Finding a target density among crystals of space group P3m1 that contain selenium

Which of 10 crystals of space group P3m1 that contain selenium has a density of 7.111 g/cm³, within 0.200 g/cm³? To find out, the density is calculated with PET-OMat-S in UPET for one candidate at a time. The known values of the mean atomic mass for all candidates are collected in the table below.

```
candidate    mean atomic mass (u)
BeCd2SeS2                      63
Hg6TeSeS4                     128
ZnCd5Te4Se2                   108
Cd8Te3Se4S                    102
Mg5HgTe4Se2                    83
Mg8SeS7                        31
ZnCd3Se4                       90
Zn2BeSeS2                      47
Mg8Te2Se3S3                    49
MnNiTeSe                       80
```

To guide the choice, we rely on earlier results for crystals of space group P3m1 that contain selenium: in these, a higher mean atomic mass is mostly found together with a higher density.

The first candidate is Mg8Te2Se3S3. Its density is 2.996 g/cm³.

The result lies below the target, and we therefore turn to a crystal with a higher mean atomic mass: Hg6TeSeS4, whose mean atomic mass is 128 u. It gives 7.294 g/cm³.

This value lies within the tolerance of the target, so this crystal is the one we were looking for.